Finding a target longitudinal speed of sound within crystals that contain lanthanum

The question is which of 14 crystals that contain lanthanum reaches a longitudinal speed of sound of 3.767 km/s, within 0.080 km/s. I compute the candidates one by one with PBEsol in the unnamed code. For each candidate, the volume per atom is available from earlier calculations:

```
candidate    structure  volume per atom (Å³)
LaNdS2          P4/mmm                  23.7
LaYTa2O8            C2                  12.8
Cs3La2LuS6        C2/m                  29.9
KLaHfO4         P4/nmm                  15.5
La2BrCl5            Pm                  26.5
LaLuF6            P2/m                  15.6
LaSc2S4I        P4/mmm                  29.7
LaSe         rock salt                  27.3
ThLaAg4         P6/mmm                  22.6
LaC2            I4/mmm                  16.5
LaCdGe          P6_3mc                  24.7
CaLa2MnO6          R-3                  12.8
La4Pt4BiSb3      P-43m                  26.1
LaSi2Ge2         P-3m1                  21.1
```

My choice was guided by earlier results for crystals that contain lanthanum. In these, a larger volume per atom mostly comes with a lower longitudinal speed of sound.

I start with LaCdGe, whose longitudinal speed of sound comes out at 4.079 km/s.

That is too high, so I take a crystal with a larger volume per atom next: La2BrCl5, with 26.5 Å³. It gives 3.761 km/s.

So this crystal is the one I was looking for, found after two runs.